### Which of the crystals that contain vanadium has the wanted mean nearest-neighbour distance

The task is to find a crystal with a mean nearest-neighbour distance of 2.00 Å, within 0.03 Å, among 10 crystals that contain vanadium. Calculations run one by one with PBEsol in VASP 6.6.1.

The table lists the mean atomic mass of all candidates, known beforehand.

| candidate | structure | mean atomic mass (u) |
|---|---|---|
| TaNb3V2C6 | C2/m | 52.80 |
| HfVMo2 | P2/m | 105.33 |
| Zr2VMn4W | R-3m | 79.62 |
| Na4VInO6 | Cm | 29.48 |
| Zr2TiVSi4 | Pmm2 | 49.20 |
| NaVS2 | R3m | 34.51 |
| VCo2PdSi2 | P2_1/m | 55.23 |
| VTlC2 | R3m | 69.84 |
| HfNb2VN4 | Pmm2 | 58.91 |
| NaLi3VInO6 | P1 | 25.46 |

The search relies on earlier results for crystals that contain vanadium. In these, the mean nearest-neighbour distance is mostly larger where the mean atomic mass is higher. First: TaNb3V2C6. Result: 2.14 Å. The result is above the target. NaVS2 has a lower mean atomic mass (34.51 u) and is tried next. It gives 2.52 Å. The result for NaVS2 moved away from the target, against the rule of thumb. The mean atomic mass is not all that counts. The search goes on. As the result exceeds the target, the next candidate has a lower mean atomic mass. NaLi3VInO6 (25.46 u) yields 1.86 Å. By a straight line through the last two points, the target lies at a mean atomic mass of about 27.38 u. The next pick is Na4VInO6 (29.48 u), which gives 1.98 Å. Na4VInO6 meets the target with 1.98 Å. The search took four runs.